At which share of Pd replaced by Pt does the Poisson's ratio of ScPdSb (half-Heusler) reach 0.308, within 0.001? We answer this with MACE-MPA-0 calculations in MACE. The choice is limited to 0, 25, 50, 75 and 100 %. A run at a setting in between is not possible.

The first setting is 75 %. It gives 0.312.

This is too high. One run does not show which way to go, so we try 100 %. It gives 0.308.

The value matches 0.308 within the tolerance, and no further run is needed.